## Searching among crystals that contain iodine for a chosen Fermi velocity

The search covers 13 crystals that contain iodine, with the goal of a Fermi velocity of 3.20 ×10⁵ m/s within 0.10 ×10⁵ m/s. One candidate at a time is calculated with PBE+D3(BJ), run in GPAW.

For each candidate, the volume per atom has been computed before. The following table lists these values.

| candidate | structure | volume per atom (Å³) |
|---|---|---|
| MoAsI | R3m | 21.35 |
| LaI2 | I4/mmm | 34.89 |
| NbAsI | P3m1 | 23.04 |
| AlAuPI | R3m | 21.28 |
| KI3 | I4/mmm | 39.56 |
| MgCuPI | R3m | 22.14 |
| IrAsI | P3m1 | 22.31 |
| NbPI | P3m1 | 22.04 |
| CuI2 | P4/mmm | 37.64 |
| NbSbI | P3m1 | 25.38 |
| BiI | P6_3/mmc | 46.05 |
| ZrMoPI | Pmm2 | 20.48 |
| BiI | rock salt | 36.58 |

Previous work on crystals that contain iodine indicates that a larger volume per atom usually accompanies a higher Fermi velocity. This relation helps decide which candidate to try next.

Starting with NbPI, we obtain 2.87 ×10⁵ m/s. To raise the value toward the target, we move to a larger volume per atom with NbAsI, whose volume per atom is 23.04 Å³. Its result is 3.50 ×10⁵ m/s. To bring the value down toward the target, we move to a smaller volume per atom with MgCuPI, whose volume per atom is 22.14 Å³. Its result is 3.18 ×10⁵ m/s. This crystal is therefore the one that was looked for, and the search ends here.